### Progress on a search of crystals of space group R3m that contain carbon by density

Among 11 crystals of space group R3m that contain carbon, we want one with a density of 4.579 g/cm³, accepting a deviation of up to 0.200 g/cm³. The candidates are run one by one with PBEsol in GPAW.

The following table lists the mean atomic mass of each candidate, known before the search.

```
candidate  mean atomic mass (u)
HfMoSiC                    78.6
TaGaGeC                    83.8
Ti7VC4                     36.2
ZrSiC2                     35.8
SnGeSiC                    57.9
TiWC                       81.2
VWCN                       65.2
TiTaC                      80.3
NbCrSiC                    46.2
TiMoSiC                    46.0
ZrMoSiC                    56.8
```

Within crystals of space group R3m that contain carbon, earlier results link a higher mean atomic mass to a higher density in most cases. This relation shapes the choice of candidates.

The search begins with HfMoSiC, with a density of 9.320 g/cm³. Since the value is too high, we picked TiMoSiC, which has a lower mean atomic mass of 46.0 u. The result is 5.976 g/cm³. Too high. We therefore moved to a lower mean atomic mass and took ZrSiC2, with 35.8 u. It yields 4.529 g/cm³. This crystal is the one we were looking for, so the search stops here.